## Search among crystals that contain scandium by maximum zone-centre phonon frequency without LO shift

This section searches 9 crystals that contain scandium for one with a maximum zone-centre phonon frequency without LO shift of 710 cm⁻¹, within 4 cm⁻¹, calculating one candidate at a time with SevenNet-0 in SevenNet 0.13.0. Known values of bulk modulus, from earlier calculations, are collected in the table below for all candidates.

```
candidate         bulk modulus (GPa)
Sc2ZnO4 (spinel)               144.0
YSc2InO6 (Cm)                  127.6
ScTiAl2O6 (R3)                 185.0
Ba2ScTaO6 (Amm2)               114.9
YSc2N3 (C2/m)                  192.8
LiScBi2O7 (C2)                  73.9
Sc6InN7 (R-3m)                 174.3
ScZrC2 (R-3m)                  205.2
ScTa2GaO8 (Imm2)               190.2
```

For crystals that contain scandium, earlier results point to a trend: a higher bulk modulus mostly comes with a higher maximum zone-centre phonon frequency without LO shift. The choice of candidates follows it. The first candidate is LiScBi2O7, with a maximum zone-centre phonon frequency without LO shift of 604 cm⁻¹. This is too low, so a crystal with a higher bulk modulus comes next: Sc2ZnO4, whose bulk modulus is 144.0 GPa. It gives 595 cm⁻¹. Against the rule of thumb, Sc2ZnO4 moved the result away from the target. Clearly the bulk modulus is not the only factor, and the search goes on. For ScZrC2, chosen for its higher bulk modulus of 205.2 GPa after a result that was too low, the calculation gives 712 cm⁻¹. Since the result falls within the tolerance of the target, this crystal is the answer and the search ends.